The question is at which biaxial strain in the (10-10) plane the strain normal to the plane of SiO2 (P6_222) reaches 1.7 %, within 0.3 %. Calculations with MACE-MPA-0 in MACE 0.3.16 answer it. Each run must use one of the settings -3, -1.5, +1.5 and +3 %.

The first run, at -3 %, gives 3.1 %. The result up to now is too high. The relevant fact is that a crystal that is stretched in a plane usually gets thinner across it. This points toward +1.5 %. At +1.5 % the value is -1.5 %. A linear estimate from the last two runs puts the target near -1.6 %. The run is made at -1.5 %, the closest setting. The result is 1.5 %. This lies within the tolerance, and the search ends.